The question is which of 16 crystals of three elements has a transverse speed of sound of 3.031 km/s, within 0.100 km/s. The transverse speed of sound is calculated with PET-OMAD-S in UPET 0.3.1, one candidate at a time. For each candidate, the volume per atom had already been calculated. These values are as follows.

| candidate | structure | volume per atom (Å³) |
|---|---|---|
| NbPdSi | Pnma | 14.79 |
| InCuSe2 | I-42d | 24.09 |
| Hf2TaC3 | P-3m1 | 11.73 |
| LiSbS3 | R3c | 19.88 |
| LiBeAs | P4/nmm | 14.10 |
| BaMg2P2 | P-3m1 | 24.55 |
| LiAlC | P6_3/mmc | 11.80 |
| Cd3HgS4 | P-43m | 24.87 |
| Zr4ZnPt | C2/m | 19.52 |
| TaAgW3 | Cm | 16.16 |
| MgSnN2 | P3m1 | 14.04 |
| GaIn2N3 | I-4m2 | 14.05 |
| MgGeO3 | R-3 | 9.79 |
| MgZn5Se6 | Pmm2 | 22.97 |
| Nb2SiC | P-6m2 | 13.57 |
| La3InN | Pm-3m | 26.47 |

Among crystals of three elements, a larger volume per atom has in earlier results mostly gone with a lower transverse speed of sound, which served as a guide in choosing the next candidate. For LiBeAs, the first crystal calculated, the transverse speed of sound is 3.159 km/s. The value being too high, the search turns to NbPdSi, which has a larger volume per atom (14.79 Å³). Its calculated value is 3.071 km/s. Its result meets the target of 3.031 km/s within the tolerance, which identifies it as the crystal sought.